Target: an elastic constant C11 of 173.1 GPa, within 9.0 GPa, among 10 crystals of space group R-3m that contain silicon. Candidates were calculated one by one with SevenNet-0 in SevenNet 0.13.0. The table gives the formation energy of each candidate, taken from earlier calculations.

<table>
<tr><th>candidate</th><th>formation energy (eV/atom)</th></tr>
<tr><td>CoPdRu2Si8</td><td>-0.397</td></tr>
<tr><td>VNi4Si10</td><td>-0.326</td></tr>
<tr><td>Co2Ni2RuSi10</td><td>-0.429</td></tr>
<tr><td>Ni4PtSi10</td><td>-0.391</td></tr>
<tr><td>Ca2Hg3Si</td><td>-0.283</td></tr>
<tr><td>CaLi4CdSi2</td><td>-0.235</td></tr>
<tr><td>TiCo2RuSi4</td><td>-0.568</td></tr>
<tr><td>Zr3Si3N8</td><td>-1.019</td></tr>
<tr><td>CoPtRu2Si8</td><td>-0.441</td></tr>
<tr><td>CoNiRu2Si8</td><td>-0.406</td></tr>
</table>

Going by earlier results for crystals of space group R-3m that contain silicon, candidates with a higher formation energy should mostly have a lower elastic constant C11, so the choice is made on that basis. First up is TiCo2RuSi4: its elastic constant C11 comes out at 299.9 GPa. That is too high, so next is a crystal with a higher formation energy: CaLi4CdSi2, at -0.235 eV/atom. It gives 81.5 GPa. A linear estimate from the last two points suggests a formation energy near -0.375 eV/atom. The closest remaining candidate is Ni4PtSi10, at -0.391 eV/atom, giving 175.9 GPa. This meets the target of 173.1 GPa, so it is the crystal in question.